At which share of Br replaced by Cl does the formation energy of Ta3Br8 (single layer) come to -1.01 eV/atom, within 0.02 eV/atom? We answer this with calculations using PET-OMAD-S in UPET. Runs are possible only at 0, 25, 50, 87.5 and 100 %, and the search therefore stays within this set.

Starting at 100 %, we find -1.31 eV/atom. With the first setting at the edge of the range and its value too low, the search has only one direction to go. It proceeds to 50 %, which gives -1.16 eV/atom.

A straight line through the last two runs reaches the target at about 0 %. The nearest available setting is 0 %, and it gives -1.01 eV/atom. That meets the tolerance, so no further run is needed.

The table that follows gives the complete list of runs, ordered as we perform them.

```
share replaced (%),formation energy (eV/atom)
100,-1.31
50,-1.16
0,-1.01
```